Out of 13 crystals that contain indium, the aim was to find one with a formation energy of -1.09 eV/atom, allowing 0.05 eV/atom. Candidates were calculated one after another with r2SCAN in VASP 6.6.1. Earlier calculations had given the mean nearest-neighbour distance for every candidate. These values are collected in the following table.

```
candidate             mean nearest-neighbour distance (Å)
Ga4InSb4P (I-4)                                     2.543
In3Ag2Sn (C2/m)                                     3.009
Al7InN8 (Cmmm)                                      1.991
Al4InN5 (R-3m)                                      2.064
In2Se3 (R-3m)                                       2.810
Al3GaIn2As3P3 (Cm)                                  2.417
Y2Sc4Al3InN10 (C2/m)                                2.159
AlInB2N4 (P3m1)                                     1.673
AlGaIn2As3P (Cm)                                    2.470
Al2Ga3InAs5P (Cm)                                   2.438
AlIn2P2N (P3m1)                                     2.283
In4SbAs2N (Pmm2)                                    2.523
Na3InSe2 (Pmmm)                                     2.774
```

Among crystals that contain indium, earlier results showed that the formation energy was mostly higher where the mean nearest-neighbour distance was larger. The search followed this trend.

Starting with AlGaIn2As3P, we found a formation energy of -0.45 eV/atom. Being too high, the result led to the choice of Al7InN8, a crystal with a smaller mean nearest-neighbour distance of 1.991 Å, which yielded -1.22 eV/atom. Drawing a straight line through the last two results, we estimated that the target lay at a mean nearest-neighbour distance of about 2.072 Å. The closest remaining candidate was Al4InN5 (2.064 Å), which gave -1.09 eV/atom. This crystal met the target within the tolerance, and the search ended after three runs.